# Finding the biaxial strain in the (001) plane at which YSc2In2N5 (Imm2) has the desired mean nearest-neighbour distance

Calculations with r2SCAN, run in the unnamed code, are used to find the biaxial strain in the (001) plane that gives YSc2In2N5 (Imm2) a mean nearest-neighbour distance of 2.300 Å within 0.001 Å. Runs may be made at -2, -1, 0, +1 and +2 %. No other settings are possible.

At 0 %, the first calculation yields 2.286 Å. As stretching a crystal usually moves its atoms apart, and the present result is too low, the setting +1 % lies on the appropriate side. Its run gives 2.293 Å. The last two runs, joined by a straight line, point to about +2.0 %. At +2 %, the nearest setting available, the result is 2.300 Å. The target is 2.300 Å, and this result falls within the tolerance. The search ends after three runs.